For LiAlO2 (P4_12_12), the band gap depends on the biaxial strain in the (001) plane. This search finds the biaxial strain in the (001) plane that gives a band gap of 5.344 eV, within 0.010 eV. The calculations are done with r2SCAN in GPAW 26.7.0. The crystal structures were relaxed beforehand with PBEsol. The available settings are limited to -1.6, -0.8, 0, +0.8 and +1.6 %.

The first run is at 0 %. It gives 5.465 eV. The result lies above the target. The direction of change is not yet known. The next run, at -0.8 %, gives 5.521 eV. A straight line through the last two runs reaches the target at about +1.73 %. The nearest available setting is +1.6 %. The run at +1.6 % gives 5.337 eV. The result matches the target of 5.344 eV within the tolerance. No further runs are needed.